Here the target is a minimum direct gap of 1.73 eV, within 0.20 eV. There are 13 crystals of space group P2_1/m to choose from. We work through them one at a time with r2SCAN+D3(BJ) in VASP.

The mean atomic mass of each candidate is known in advance. Here it is.

```
candidate  mean atomic mass (u)
TiS3                       36.0
ZrS3                       46.9
SbPO4                      36.1
SbAsO4                     43.4
AgCNO                      37.5
V2O5                       26.0
HfS3                       68.7
SnH9C3I                    20.8
W2SeS3                     90.5
BiSbTe3                   142.7
ZrSeS                      67.4
H6C6Br3N                   20.7
ZrSe3                      82.0
```

Among crystals of space group P2_1/m, a higher mean atomic mass mostly goes with a smaller minimum direct gap. We use this to choose the next candidate. Start with AgCNO. The calculated minimum direct gap is 3.46 eV. A higher mean atomic mass should bring the value down. So we try ZrSe3, at 82.0 u. The result is 0.90 eV. The last two results, joined by a straight line, point to a mean atomic mass of roughly 67.6 u. Next: ZrSeS (67.4 u), result 1.08 eV. The result is below the target. We move to ZrS3, with a lower mean atomic mass of 46.9 u. Its result is 1.55 eV. That matches 1.73 eV. The search ends after four runs.